Among 11 crystals of space group R3m, we look for a density of states at the Fermi level of 0.29 states/eV per atom, allowing 0.03 states/eV per atom. Candidates are calculated one after another with PBE+D3(BJ) in VASP 6.6.1. From earlier calculations, the candidates have the following values of mean nearest-neighbour distance.

| candidate | mean nearest-neighbour distance (Å) |
|---|---|
| GaAsTeSe2 | 2.67 |
| SiPbSb2 | 2.68 |
| GaInTeSe2 | 2.73 |
| TaS2 | 2.46 |
| GaSbTeSe2 | 2.76 |
| NbSeS | 2.51 |
| GaBiTeSe2 | 2.80 |
| NbTeSe | 2.66 |
| GaSbTe2Se | 2.85 |
| In2Te2S | 2.81 |
| ScSbTe2S | 2.81 |

We are guided by a trend from earlier results for crystals of space group R3m: a larger mean nearest-neighbour distance mostly comes with a lower density of states at the Fermi level. GaBiTeSe2 comes first, and its density of states at the Fermi level is 0.09 states/eV per atom. The result is below the target. Next is GaInTeSe2, with a smaller mean nearest-neighbour distance of 2.73 Å, giving 0.30 states/eV per atom. This crystal fits the search, and no further candidates need to be checked.